Finding the thickness of a film with (11-20) faces that gives AlGaInP3 (P3m1) a chosen ionisation energy

For AlGaInP3 (P3m1), the task is to find the thickness of a film with (11-20) faces at which the ionisation energy equals 5.679 eV to within 0.002 eV. The runs below are r2SCAN+D3(BJ)-ATM calculations done in the unnamed code. Keep in mind that the settings are fixed in advance. Only 4, 5.9, 7.9 and 9.9 Å can be used.

A first calculation at 4 Å yields 5.915 eV.

The first run used a setting at one end of the range, and its value came out too high. Only settings on one side remain, so the next run uses 7.9 Å. It gives 5.680 eV. Since this is close enough to 5.679 eV, the search is complete.